Which of 10 crystals that contain sulfur has an electronic permittivity of 6.33, within 0.10? The electronic permittivity is calculated for one candidate at a time, with r2SCAN in the unnamed code. The geometry was not relaxed here. That step used PBEsol beforehand. The minimum direct gap of every candidate is known from earlier calculations. Here they are.

| candidate | structure | minimum direct gap (eV) |
|---|---|---|
| Zn2SeS | P-4m2 | 2.2 |
| TaCu3S4 | P-43m | 2.5 |
| VCu3S4 | P-43m | 1.6 |
| NbCu3S4 | P-43m | 2.3 |
| InBiS3 | R3c | 1.7 |
| AlBiS3 | R3c | 2.2 |
| Bi4SeS5 | P2_1/m | 1.4 |
| MgZnS2 | P-4m2 | 3.3 |
| Zn2SeS | P3m1 | 2.1 |
| ScTlS2 | P6_3/mmc | 1.9 |

Earlier results for crystals that contain sulfur show a trend. Those with a larger minimum direct gap mostly have a lower electronic permittivity. This guides the choice. Candidate one is VCu3S4. Its calculated electronic permittivity is 7.03. Above target, so the search turns to a larger minimum direct gap. InBiS3 has 1.7 eV and gives 9.54. This goes against the rule of thumb. InBiS3 moved the result away from the target. Other factors matter besides minimum direct gap. The search continues. To bring the value down I take NbCu3S4, whose minimum direct gap of 2.3 eV is larger. It yields 6.31. That is close enough to 6.33. The search ends after three runs.